# Search for a target formation energy among crystals of four elements

Calculations with PBEsol in SIESTA were used to find which of 9 crystals of four elements has a formation energy of -2.9315 eV/atom, within 0.0500 eV/atom. We calculated one candidate at a time.

For each candidate, the mean nearest-neighbour distance has been calculated previously. The values are collected below.

| candidate | mean nearest-neighbour distance (Å) |
|---|---|
| Cs4GePb3Br12 (Im-3m) | 3.0967 |
| SrCu2PbSe4 (Ama2) | 2.5670 |
| ScAlGa2P4 (I2_12_12_1) | 2.4003 |
| CaMgCuS3 (P-62c) | 2.3831 |
| Ta2Nb2VN5 (C2/m) | 2.1301 |
| Nb3AgPtW3 (Pmmm) | 2.7633 |
| LaAl2BiO6 (R32) | 2.0138 |
| Ta5NbS4O4 (Pm) | 2.2319 |
| AlInSbAs (Ima2) | 2.5848 |

The search is guided by a trend seen in earlier results for crystals of four elements. In these, a larger mean nearest-neighbour distance is mostly accompanied by a higher formation energy.

We started with Ta2Nb2VN5, which gave -1.3696 eV/atom. Since the value was above the target, we chose a crystal with a smaller mean nearest-neighbour distance. The choice was LaAl2BiO6, at 2.0138 Å, which gave -2.9532 eV/atom. It is therefore the crystal that was looked for. The search required two runs.